Calculations with PBEsol in VASP determine the biaxial strain in the (010) plane at which Co4Ni2Ru (Cm) has a net spin moment per atom of 1.091 μB, to within 0.007 μB. Runs are available only at -1.6, -0.8, 0, +0.8 and +1.6 %.

The first run, at 0 %, gives 1.034 μB. Since the value is too low and a single run gives no direction, the next run is at -0.8 %. Result: 0.998 μB. The last two runs, joined by a straight line, put the target near +1.27 %. The run at +1.6 %, the closest setting available, gives 1.092 μB. This is within tolerance. The search ends.